# Targeting a given work function within films that contain aluminium

The search covers 11 films that contain aluminium, with the aim of finding a work function of 4.057 eV (tolerance 0.030 eV). Candidates were calculated one after another with PBE in VASP. Values of the mean nearest-neighbour distance from earlier calculations are collected below for all candidates.

| candidate | crystal structure | film | mean nearest-neighbour distance (Å) |
|---|---|---|---|
| AlInBi2(11-20) | R-3m | 6.4 Å | 2.93 |
| Al3Ag2(001) | C2/m | 10.0 Å | 2.68 |
| AlCo(110) | CsCl type | 4.0 Å | 2.47 |
| Al3CoNiAg(11-20) | P3m1 | 4.2 Å | 2.48 |
| AlCu5(100) | C2/m | 6.3 Å | 2.56 |
| Al4GaN5(100) | C2/m | 16.8 Å | 1.97 |
| Al3Ni(11-20) | R-3m | 4.3 Å | 2.52 |
| Al3In(0001) | P6_3/mmc | 7.7 Å | 2.90 |
| BeAl2Ni3(010) | Cmmm | 12.0 Å | 2.35 |
| Al2CoCuRu2(100) | Cmmm | 8.2 Å | 2.53 |
| Al3Ag(100) | – | 10 Å, Al at the surface | 2.79 |

The choice of candidates relied on earlier results for films that contain aluminium, in which the work function is mostly smaller where the mean nearest-neighbour distance is larger. The first candidate is AlCu5(100), with a work function of 4.767 eV. Since the value exceeds the target, Al3In(0001) was taken next because of its larger mean nearest-neighbour distance of 2.90 Å. The result is 3.874 eV. A straight line through the last two points reaches the target at a mean nearest-neighbour distance of about 2.83 Å. Among the candidates not yet calculated, Al3Ag(100) (2.79 Å) is closest and yields 4.048 eV. The result matches the target of 4.057 eV within the tolerance, so this is the crystal sought.